Calculations with PBEsol, run in VASP, can tell us at which biaxial strain in the (0001) plane the effective electron mass of BaZrB2O6 (R-3) comes to 1.279 mₑ, within a tolerance of 0.030 mₑ. The calculations can only be carried out at a fixed set of settings, namely -1, 0, +1 and +2 %.

A first calculation at +1 % yields 1.129 mₑ. That is too low, and a single run does not show which way to move, so a second run is made at -1 %. It gives 1.545 mₑ.

The last two points, joined by a straight line, suggest about +0.3 %. So the next run is at 0 %, the nearest setting, with a result of 1.276 mₑ. This result is within the tolerance, which brings the search to an end.